Goal: a mean nearest-neighbour distance of 2.8069 Å for TiAl (P4/mmm), within 0.0010 Å, by adjusting the strain along [001] under uniaxial stress. All runs use MACE-MPA-0 in MACE. The workflow only runs at a fixed set of settings, so I can choose among -1, -0.5, 0, +0.5 and +1 % and no other values.

The run at 0 % comes first and gives 2.8126 Å. This is too high. To learn which way to move, I run a second point at +1 %, which gives 2.8024 Å. From the last two runs, a linear estimate gives roughly +0.56 %. I use +0.5 %, as close as the settings allow, and get 2.8075 Å. The value is within the tolerance, which completes the search in three runs.